The task is to find, among 10 films that contain niobium, a crystal with a density of states near the Fermi level of 0.870 states/eV per atom, to within 0.020 states/eV per atom, calculating one candidate at a time with PBEsol in the unnamed plane-wave code. The earlier calculations give us the mean nearest-neighbour distance of every candidate, as the table shows:

```
candidate,crystal structure,film,mean nearest-neighbour distance (Å)
Ta3Nb2C5(110),–,"8 Å, Nb at the surface",2.14
TaNbC2(11-20),P-6m2,7.4 Å,2.07
NbAlMo(11-20),P3m1,9.0 Å,2.63
Ta2Nb2C3(11-20),R3m,6.2 Å,2.07
Ta2NbSi2Ge4(001),C222,6.7 Å,2.63
Ti5NbN6(100),C2/m,13.5 Å,2.06
NbW2SiGe5(010),Cm,7.0 Å,2.59
Nb2Cu3O8(001),P-1,17.3 Å,1.89
Ta2NbN3(10-10),P-62c,13.5 Å,2.04
TaNbAl6(010),C2/m,3.8 Å,2.65
```

Earlier results for films that contain niobium show that a larger mean nearest-neighbour distance mostly goes with a higher density of states near the Fermi level, and we use that to pick the next candidate. The first candidate is NbW2SiGe5(010), with a density of states near the Fermi level of 0.731 states/eV per atom. The value is too low. The next choice is therefore NbAlMo(11-20), which has a larger mean nearest-neighbour distance of 2.63 Å, and its result is 0.881 states/eV per atom. That settles it: this crystal is the one we were looking for.